Let us ask at what biaxial strain in the (001) plane the mean nearest-neighbour distance of Y3AlO6 (Cm) equals 2.005 Å, allowing a tolerance of 0.001 Å. The answer comes from calculations with PET-OMAD-S, made in UPET. We are restricted to the settings -2.4, -1.2, 0, +1.2 and +2.4 %, since these are the only ones for which calculations can be run.

A first calculation at 0 % yields 2.010 Å. The value so far is too high. Since stretching a crystal usually moves its atoms apart, the next setting lies on the side that corrects this, and it is -2.4 %. It gives 2.001 Å. A linear estimate from the last two runs places the target near -1.3 %. We take the nearest available setting, -1.2 %, and obtain 2.005 Å. The target of 2.005 Å is thus met within the tolerance, and the search ends.